# Which pressure gives the wanted lattice parameter a for K2NaAsCl6 (Fm-3m)

Target: a lattice parameter a of 9.9847 Å for K2NaAsCl6 (Fm-3m), within 0.0200 Å. The setting to vary is the pressure. All runs use r2SCAN+D3(BJ) in GPAW. The search is limited to 0, 1, 2 and 4 GPa. Runs cannot be made at any other setting.

At 0 GPa, the first calculation gives 10.2116 Å.
So far the result is too high. Since pressure usually shortens the lattice parameters, the search moves to 1 GPa. That run gives 10.0956 Å.
The last two runs define a straight line. It meets the target near 2.0 GPa. The run is made at 2 GPa, the nearest setting, and gives 9.9973 Å.
The result meets the target of 9.9847 Å within the tolerance. The search stops after three runs.